An ionisation energy of 4.42 eV, to within 0.10 eV, is the aim of a search among 11 films that contain nitrogen. Candidates are calculated one at a time with LDA in SIESTA. Structures relaxed previously with PBEsol were used for these calculations. Values of the band gap, obtained in earlier calculations, are given for each candidate in the following table.

| candidate | crystal structure | film | band gap (eV) |
|---|---|---|---|
| Y2Sc3N5(100) | C2/m | 19.0 Å | 0.3 |
| Si2CN4(100) | Aea2 | 8.3 Å | 3.5 |
| MgGeN2(100) | Pna2_1 | 8.2 Å | 1.4 |
| TaNO(100) | C2/m | 12.4 Å | 2.1 |
| NaSi2N3(110) | Cmc2_1 | 9.5 Å | 3.3 |
| AlNO4(100) | P2_1 | 7.8 Å | 2.1 |
| ScGaN2(11-20) | R3m | 6.6 Å | 1.7 |
| AlGaAsN(11-20) | P3m1 | 10.6 Å | 0.3 |
| InAlN2(11-20) | R3m | 6.6 Å | 1.1 |
| GaInSbN(11-20) | P3m1 | 3.9 Å | 1.4 |
| ScGa2InN4(11-20) | P3m1 | 8.4 Å | 1.4 |

For films that contain nitrogen, a larger band gap has mostly been found together with a higher ionisation energy. The next candidate is chosen on this basis.

As the first candidate, Si2CN4(100) is calculated, and its ionisation energy comes out as 6.75 eV.

As the value is too high, ScGaN2(11-20) is calculated next, its band gap being smaller at 1.7 eV. The result is 4.38 eV.

This crystal matches the target of 4.42 eV, and the search is stopped.